## Which of the crystals that contain oxygen reaches the wanted mean nearest-neighbour distance

Among 14 crystals that contain oxygen, the one with a mean nearest-neighbour distance of 2.1904 Å, within 0.0200 Å, was sought by calculating one candidate after another with LDA in SIESTA 5.4.2. Known values of the mean atomic mass for all candidates are collected in the following table.

```
candidate,mean atomic mass (u)
Mg5HgO6 (P-6m2),34.8
MnSnO3 (R-3),44.3
SnPbO2 (Pbcm),89.5
SrTiO3 (P4/mbm),36.7
ZrSiO4 (Pmma),30.6
MoO3 (P4/nmm),36.0
ZnO (P4_2/mnm),40.7
Li2SiO3 (Cmc2_1),15.0
MgSiI2O2 (Pmm2),56.4
Na2TaNbO6 (P4/mmm),41.6
Cr2CuAgO4 (C2/m),42.4
Ba2NaBrO6 (Fm-3m),47.4
MgZnSi2O6 (R3),24.2
K2TaNbO6 (R3m),44.8
```

For crystals that contain oxygen, previous results indicate that the mean nearest-neighbour distance is mostly larger when the mean atomic mass is higher, and the search made use of this.

The first candidate is MoO3, whose mean nearest-neighbour distance comes out as 1.8076 Å. The value is too low, which points to a crystal with a higher mean atomic mass, and SnPbO2, whose mean atomic mass is 89.5 u, yields 2.1835 Å. This is the crystal the search was looking for, so no further candidates were examined.